**Looking through crystals of four elements for the right volume per atom**

Here is how I searched 12 crystals of four elements for a volume per atom of 9.90 Å³, to within 0.70 Å³. Each candidate was calculated separately with PBEsol in VASP. These are the candidates, each with its known mean atomic mass:

```json
[
  {"candidate": "NbIr2RuO8 (Imm2)", "mean atomic mass (u)": 59},
  {"candidate": "Cd6TeSe3S2 (C2)", "mean atomic mass (u)": 92},
  {"candidate": "CrNiPdPt (P2/m)", "mean atomic mass (u)": 103},
  {"candidate": "HfRu2MoO8 (P2/m)", "mean atomic mass (u)": 50},
  {"candidate": "Al4Ga2Sb5N (P3m1)", "mean atomic mass (u)": 73},
  {"candidate": "La4Sc3InO12 (P-1)", "mean atomic mass (u)": 50},
  {"candidate": "B7As2P3N2 (Imm2)", "mean atomic mass (u)": 25},
  {"candidate": "RbMg4ScAs4 (P2/m)", "mean atomic mass (u)": 53},
  {"candidate": "TiCoNiCu (P4mm)", "mean atomic mass (u)": 57},
  {"candidate": "BeCdNCl (P3m1)", "mean atomic mass (u)": 43},
  {"candidate": "Ti2VMn4W (R-3m)", "mean atomic mass (u)": 69},
  {"candidate": "Ga5InSb4As2 (Cm)", "mean atomic mass (u)": 92}
]
```

For crystals of four elements, previous results suggest that a higher mean atomic mass tends to mean a larger volume per atom, and I picked candidates accordingly.

The first candidate was HfRu2MoO8. Its volume per atom is 11.07 Å³. That was too high. I tried BeCdNCl next, with a mean atomic mass of 43 u, which is lower, and found 17.18 Å³. With BeCdNCl I ended up further from the target, which the rule of thumb didn't predict. Other factors besides mean atomic mass must matter. I kept going. To bring the result down, a crystal with a lower mean atomic mass is chosen, namely B7As2P3N2 at 25 u, and it yields 10.38 Å³. So this is the crystal I was looking for, and I stopped after three runs.